The aim is the biaxial strain in the (0001) plane at which TaSi2C3 (P3m1) has a density of 6.584 g/cm³ (tolerance 0.010 g/cm³). Runs were done with PBEsol in VASP. The setting can only take the values -1, -0.5, 0, +0.5 and +1 %.

I began at −1 % and got 6.632 g/cm³. The value so far is too high. Since stretching a crystal usually lowers its density, the next setting to try is −0.5 %, which gives 6.581 g/cm³.

That is within the tolerance of the target, so the search stops here after two runs. If exactly 6.584 g/cm³ is wanted, interpolating the runs gives roughly −0.529 %.